**Finding the biaxial strain in the (10-10) plane at which AlInO3 (R32) reaches a target volume per atom**

This search varies the biaxial strain in the (10-10) plane for AlInO3 (R32) until its volume per atom comes within 0.03 Å³ of 10.37 Å³. Each run uses PBEsol in VASP. Runs are possible only at -2, -1, 0, +1 and +2 %.

We start at 0 % and get 10.59 Å³. Because stretching a crystal usually gives it more volume, a value that is too high calls for a step toward -1 %. That run yields 10.47 Å³. By a straight line through the two latest runs, the target falls at about -1.8 %. The closest setting, -2 %, yields 10.35 Å³. The setting -2 % meets the target with 10.35 Å³.